**Biaxial strain in the (010) plane needed for a given density of Pt4SiGe3 (Pm)**

Which biaxial strain in the (010) plane gives Pt4SiGe3 (Pm) a density of 13.088 g/cm³, within 0.007 g/cm³? Runs with MACE-MPA-0 in MACE are used to find it. Runs are available only at -1, -0.5, 0, +0.5 and +1 %.

Starting at −0.5 %, the calculation gives 13.056 g/cm³. The last result was too low. The next setting was chosen on the side indicated by a known effect. That effect is that stretching a crystal usually lowers its density. With −1 %, the value is 13.092 g/cm³. The target of 13.088 g/cm³ is reached within the tolerance. The search ends here after two runs.